**Screening crystals of the CdI2 type for a target minimum optical phonon frequency**

Which of the 11 crystals of the CdI2 type reaches a minimum optical phonon frequency of 169.06 cm⁻¹, within 5.00 cm⁻¹? To answer this, SevenNet-0 calculations in SevenNet are run for one candidate at a time.

For every candidate, the known mean atomic mass is given in the following table.

```
candidate  mean atomic mass (u)
CoAg2                        92
Co2Rh                        74
Al2Ni                        38
NbMo2                        95
Co2Ni                        59
Ti2N                         37
BaSn2                       125
Al2Ru                        52
Al2Co                        38
BaGe2                        94
Ta2C                        125
```

Among crystals of the CdI2 type, a higher mean atomic mass has mostly gone with a lower minimum optical phonon frequency in earlier results. The choice of candidates follows this trend. The first candidate is Co2Ni, with a minimum optical phonon frequency of 113.25 cm⁻¹. With the result too low, Ti2N is chosen for its lower mean atomic mass of 37 u. It yields 200.02 cm⁻¹. Too high. Next comes Al2Ru, whose mean atomic mass is higher, at 52 u, and its result is 126.83 cm⁻¹. Too low. Next comes Al2Ni, whose mean atomic mass is lower, at 38 u, and its result is 170.65 cm⁻¹. Its value matches the target of 169.06 cm⁻¹ within the tolerance, so the search ends here.